We searched 9 crystals that contain caesium for one with a maximum zone-centre phonon frequency without LO shift of 1151.7 cm⁻¹, within 30.0 cm⁻¹, computing the maximum zone-centre phonon frequency without LO shift of each candidate in turn with PBEsol in VASP 6.6.1. For each candidate the mean atomic mass was known beforehand, as the table shows.

| candidate | structure | mean atomic mass (u) |
|---|---|---|
| CsReO4 | I4_1/amd | 63.85 |
| CsBi | P4/mmm | 170.94 |
| Cs2Pb2Br5Cl | Fmm2 | 111.52 |
| Cs2AlAgH6 | Fm-3m | 40.67 |
| CsTiCuN2 | P-4m2 | 54.47 |
| CsO | P-62m | 74.45 |
| CsIO3 | R3m | 61.56 |
| Cs2Cd2Br3F3 | R-3m | 78.73 |
| CsKBr2 | P-3m1 | 82.95 |

In earlier results for crystals that contain caesium, the maximum zone-centre phonon frequency without LO shift was mostly lower where the mean atomic mass was higher. The search uses this as a guide. The first candidate is Cs2Pb2Br5Cl, whose maximum zone-centre phonon frequency without LO shift comes out as 185.5 cm⁻¹. The result is under the target, so the next choice was Cs2AlAgH6, with its lower mean atomic mass of 40.67 u. It gives 1164.5 cm⁻¹. The target, 1151.7 cm⁻¹, is thus matched within the tolerance, and the search ends with this crystal after two runs.